# Crystals of four elements screened for a given band gap

The question was which of 12 crystals of four elements would give a band gap of 0.673 eV, with a tolerance of 0.100 eV. Candidates were calculated one after the other with HSEsol in VASP 6.6.1. The geometries came from an earlier relaxation with PBEsol.

The following table lists the mean atomic mass, already known for each candidate.

```
candidate   structure  mean atomic mass (u)
MgZn2CdTe4       P3m1                  97.2
LaIn2BiO6       P-3m1                  67.4
KLaTi2O6        Fm-3m                  37.0
MgHg2SeS2        P3m1                  94.8
Ba2ZrTiO6       Fm-3m                  51.0
Sc2CuAgCl8        P-4                  45.4
BaSrMn2O6    P6_3/mmc                  43.1
Zn3HgTe2S2         Cm                  89.5
TaNbV2O10          P4                  38.3
GaIn2BiO6          R3                  60.4
MgHfTiO5         C2/m                  41.3
Pb5Te2Se2S       Imm2                 148.1
```

Among crystals of four elements, earlier results indicated that the band gap was mostly smaller where the mean atomic mass was higher. The search was guided by this.

We started with KLaTi2O6, which gave 3.195 eV. That was too high, so a crystal with a higher mean atomic mass came next: MgZn2CdTe4, whose mean atomic mass was 97.2 u. It gave 1.750 eV. A linear estimate from the last two results placed the target near a mean atomic mass of 142.1 u. The closest remaining candidate was Pb5Te2Se2S (148.1 u), which gave 0.598 eV. This was the crystal we had been looking for, and the search ended there.